### B2PN (P-4m2): reaching a target basal-plane lattice thermal conductivity at 300 K by varying the biaxial strain in the (001) plane

This search concerns B2PN (P-4m2). We want its basal-plane lattice thermal conductivity at 300 K to come to 56.9 W/(m K), within 3.0 W/(m K), by choosing the biaxial strain in the (001) plane. Each setting is calculated with PBEsol in VASP. The runs are limited to 0, +0.8, +1.6 and +2.4 %.

The first setting tried is 0 %. It yields 122.5 W/(m K). The first run used the setting at one end of the range, and its result was too high. Only settings on one side of it are left. The next run uses +0.8 %. It gives 98.9 W/(m K).

The last two runs give a linear estimate of about +2.22 %. The nearest available setting is +2.4 %. There we get 58.6 W/(m K). The tolerance is met. The search took three runs in total.